### Screening of crystals that contain platinum for a target maximum zone-centre phonon frequency without LO shift

It is to be found which of 10 crystals that contain platinum reaches a maximum zone-centre phonon frequency without LO shift of 137.37 cm⁻¹ to within 8.00 cm⁻¹. For this, PBEsol calculations in Quantum ESPRESSO 7.5 are run on one candidate at a time.

The following table lists the mean nearest-neighbour distance of the candidates, taken from earlier calculations.

| candidate | structure | mean nearest-neighbour distance (Å) |
|---|---|---|
| PdPtSi | half-Heusler | 2.45 |
| ScPtSb | half-Heusler | 2.73 |
| AlPt | P4/mmm | 2.66 |
| TaGaPt | half-Heusler | 2.60 |
| PdPt | P4/mmm | 2.75 |
| ZnPt | WC type | 2.62 |
| PtSnTe4 | P2/m | 2.78 |
| PtSn2 | fluorite | 2.79 |
| CoPtSi2 | P4/mmm | 2.46 |
| TaPtRu2 | Heusler | 2.68 |

Among crystals that contain platinum, a larger mean nearest-neighbour distance has mostly been found together with a lower maximum zone-centre phonon frequency without LO shift in earlier results. The choice of the next candidate is guided by this.

1. A first calculation was made for PdPtSi, giving 332.74 cm⁻¹.
2. Since the result was too high, PdPt was chosen next for its larger mean nearest-neighbour distance of 2.75 Å. A value of 217.54 cm⁻¹ was obtained.
3. That is too high, so the next candidate should have a larger mean nearest-neighbour distance: PtSn2, with a mean nearest-neighbour distance of 2.79 Å. It gives 144.44 cm⁻¹.

With this result, the crystal sought is identified, and the search is stopped.